## Screening crystals that contain tellurium for a chosen volume per atom

Of 11 crystals that contain tellurium, one was sought with a volume per atom of 21.14 Å³, within 0.50 Å³. The volume per atom was calculated candidate by candidate, using MACE-MPA-0 in MACE.

The mean atomic mass of each candidate was already known:

```
candidate       structure  mean atomic mass (u)
CdPb3Te4           I4/mmm                155.55
AlCd2AgTe4             Pm                108.76
Zn2AlCuTe4          I-42m                 91.46
PtTe             P4_2/mmc                161.34
Zn2Be3CdTe3Se3       P31m                 74.16
BaSrCuTeO2           P4mm                 74.68
Ge2Sn2TeSeS2         Pmm2                 81.67
ZnSn4Te5           I4/mmm                117.82
Ba4Ge2TeSe4S3          Pm                 88.16
Ba6SiTeN2           P-6m2                100.77
Na2Li2TeO            R-3m                 33.91
```

For crystals that contain tellurium, earlier results showed mean atomic mass and volume per atom rising together: where the mean atomic mass was higher, the volume per atom was mostly larger as well. The candidates were chosen accordingly.

1. The first crystal calculated was Ge2Sn2TeSeS2, with a result of 26.36 Å³.
2. The last result was above the target. Next was Na2Li2TeO, chosen for its lower mean atomic mass of 33.91 u, and it gave 20.92 Å³.

That matched the target of 21.14 Å³ within the tolerance, and the search among crystals stopped here.